We have been working through 14 crystals of space group P31m to find one with a bulk modulus of 143.8 GPa, within 5.0 GPa, by calculating the bulk modulus of each candidate in turn with PET-OMat-S in UPET.

For each of the candidates, the volume per atom is available from previous calculations, as shown below.

| candidate | volume per atom (Å³) |
|---|---|
| Si6Ge5Sn | 22.85 |
| AlGa5Sb6 | 30.07 |
| Si5Ge4Sn3 | 25.29 |
| AlIn3B2Sb3P3 | 24.08 |
| Sc3Al2InN6 | 13.33 |
| Nb5Mn5Si6 | 14.49 |
| In6AsN5 | 17.84 |
| Ga5InAs3P3 | 23.19 |
| Mg5CdTe5Se | 33.50 |
| GaIn5N6 | 15.28 |
| Ga6As3PN2 | 18.74 |
| Hf2TaSi9C12 | 11.74 |
| CdHg5S6 | 26.87 |
| Y3TiCd5Si6 | 22.34 |

Among crystals of space group P31m, a larger volume per atom has generally gone together with a lower bulk modulus in earlier results, so the search was steered accordingly.

1. The first candidate was Ga6As3PN2, whose bulk modulus came out as 80.6 GPa.
2. As that fell short of the target, Sc3Al2InN6 followed, a crystal with a smaller volume per atom (13.33 Å³), and it gave 145.6 GPa.

The search therefore stopped with this crystal as the one being looked for.